The aim is to find the biaxial strain in the (0001) plane at which the mean nearest-neighbour distance of HfSe2 (CdI2 type) reaches 2.692 Å within 0.001 Å. Each run uses PBE+D3(BJ) in GPAW 26.7.0. Only the settings 0, +1, +2 and +3 % are available for calculation.

At 0 %, the first run yields 2.669 Å. The last result was too low. The relevant physical fact is that stretching a crystal usually moves its atoms apart. Accordingly, +2 % was chosen next. This run gave 2.684 Å. Drawing a straight line through the last two runs gives about +3.1 %. At +3 %, the nearest available setting, the result is 2.692 Å. The target is met within the tolerance. The search ends with this run.